For PbBr2 (Cmce), the biaxial strain in the (001) plane is sought at which the in-plane stress equals -0.167 GPa, with a tolerance of 0.030 GPa. The values are obtained from calculations with rev-vdW-DF2 in Quantum ESPRESSO 7.5. For this purpose, computations are limited to the values -1, -0.5, +0.5 and +1 %.

The search begins at +1 %, where the result is 0.276 GPa. The result so far is too high. The relation that more stretching needs more tensile stress determines the side on which the search continues, and the calculation at -0.5 % yields -0.148 GPa. With this result the target of -0.167 GPa is met within the tolerance, and the search is complete.